Locating the share of Se replaced by Te at which Ge4Se3S (Pm) attains a target volume per atom

At which share of Se replaced by Te does the volume per atom of Ge4Se3S (Pm) come to 27.1 Å³, within 0.2 Å³? This question is addressed by rVV10 calculations performed with the unnamed code. The settings considered here are limited to 0, 33.3, 66.7 and 100 %.

A first run is performed at 0 % and gives 24.4 Å³.
Because the first run, performed at the limiting setting, fell short of the target, the search is confined to one side, and 66.7 % is evaluated next, yielding 27.1 Å³.
This value meets the target within the tolerance, and no further calculations are required.